For SnSiO4 (P2), the pressure giving a density of 4.23 g/cm³ within 0.06 g/cm³ is located by calculations with MACE-MPA-0 in MACE. Runs can be performed at 0, 1.5, 3 and 6 GPa, and at no other setting.

The search starts at 0 GPa, with a result of 3.94 g/cm³.
It is known that pressure raises the density. As the value was too low, the search moved to 1.5 GPa, and the result was 4.11 g/cm³.
Linear estimation from the last two runs places the target near 2.6 GPa. The closest available setting, 3 GPa, gives 4.26 g/cm³.
The deviation from the target is within the tolerance. The search therefore ends.